### Search over share of Rb replaced by Cs for the lattice parameter a of Rb3AuGe4 (Pmmn)

Looking for the share of Rb replaced by Cs that gives Rb3AuGe4 (Pmmn) a lattice parameter a of 6.805 Å (within 0.008 Å). Using LDA in SIESTA 5.4.2. We can compute at 0, 16.7, 50, 83.3 and 100 % and at no other settings.

Run 1, at 83.3 %, gives 6.922 Å. Over the target. A second setting is needed, 16.7 %. Result is 6.785 Å. Bracketed between 16.7 % and 83.3 %. At 50 %: 6.804 Å. This is within the tolerance of the target. The search ends.